At which share of Na replaced by Ag does the lattice parameter c of Na2CO3 (P6_3/mmc) come to 7.1043 Å, within 0.0500 Å? We answered this with r2SCAN calculations in VASP 6.6.1. Only 0, 25, 50, 75 and 100 % are available as settings for the runs.

The run at 0 % gives 6.0959 Å. Since the first run used an extreme setting and came out too low, the search could only continue in one direction. 50 % was next and gave 6.2430 Å. We went further in the same direction, to 75 %. This gives 6.6432 Å. The value moved toward the target but did not reach it. The next run, at 100 %, gives 7.0934 Å. This is within the tolerance, and the search ends.